This search asks at which share of Si replaced by Sn Si3Ge3N8 (C2) reaches a lattice parameter a of 9.63 Å, within 0.03 Å. The unnamed code with PBEsol supplies the values. The available runs use 0, 33.3, 66.7 and 100 %, and nothing lies in between.

The first run, at 0 %, gives 9.37 Å.

The search starts at the end of the available range, but the value there is too low. As a result, every remaining candidate lies on one side, and 66.7 % comes next. It yields 9.93 Å.

Drawing a straight line through the last two results, we expect the target at about 31 %. The closest setting we can use is 33.3 %, which yields 9.61 Å.

This meets the target: at 33.3 %, the value is 9.61 Å. In total, the search needs three runs.